The share of Si replaced by Ge at which the density of states near the Fermi level of ZrHfCo4Si4 (Cmmm) reaches 0.676 states/eV per atom, within 0.008 states/eV per atom, was determined by calculations with PBE in SIESTA. Runs can only be carried out at the following settings: 0, 25, 50, 75 and 100 %.

The search was started at 100 %, where 0.759 states/eV per atom was obtained. Since the first run already used an extreme setting and its value came out too high, the search could only continue in one direction. The next run was made at 75 %, which gave 0.721 states/eV per atom.

A straight line through the last two results gives about 45 % for the target. The nearest available setting is 50 %, which gave 0.680 states/eV per atom. This agrees with the target of 0.676 states/eV per atom within the tolerance. In total, three runs were made.